## A search among crystals that contain nitrogen for a prescribed volume per atom

The question addressed is which of 11 crystals that contain nitrogen reaches a volume per atom of 12.8 Å³, within 0.1 Å³. The volume per atom is obtained candidate by candidate from PET-OMat-S+D3(BJ) calculations in UPET.

The candidates are listed below together with their mean atomic mass, which is known beforehand.

| candidate | mean atomic mass (u) |
|---|---|
| Si5GeN8 (I-4) | 23.2 |
| YInN2 (I4_1/amd) | 57.9 |
| Al3NO3 (R-3m) | 20.4 |
| Sc2AlInN4 (Pmm2) | 36.0 |
| Y2ScAlN4 (R3m) | 38.2 |
| YAl2InN4 (Pmm2) | 39.2 |
| Li3InN2 (I4_1/amd) | 27.3 |
| Al3In2B3N8 (Pm) | 28.4 |
| ScInN2 (C2/m) | 46.9 |
| Sc4InN5 (C2/m) | 36.5 |
| Ga2InN3 (C222) | 49.4 |

For crystals that contain nitrogen, earlier results indicate that the volume per atom is mostly larger where the mean atomic mass is higher. This trend is used to choose the next candidate. The first calculation, for Sc2AlInN4, gives 10.9 Å³. The value is below the target. A higher mean atomic mass is therefore sought, and Ga2InN3 (49.4 u) is calculated next, giving 12.8 Å³. It is thus the crystal that was sought, and the search ends here.